For ZnHgSeS (R3m), we want the biaxial strain in the (0001) plane that gives a volume per atom of 24.05 Å³ within 0.04 Å³. Calculations with Stillinger-Weber in LAMMPS settle this. Only the settings -1, 0, +1 and +2 % are available for runs.

We start at 0 % and obtain 23.81 Å³.

Our value is too low. It is known that stretching a crystal usually gives it more volume. Following that, we try +2 % and obtain 24.34 Å³.

From the last two runs, a linear estimate places the target at about +0.9 %. At +1 %, the nearest available setting, we obtain 24.07 Å³.

That is within the tolerance, which ends the search after three runs.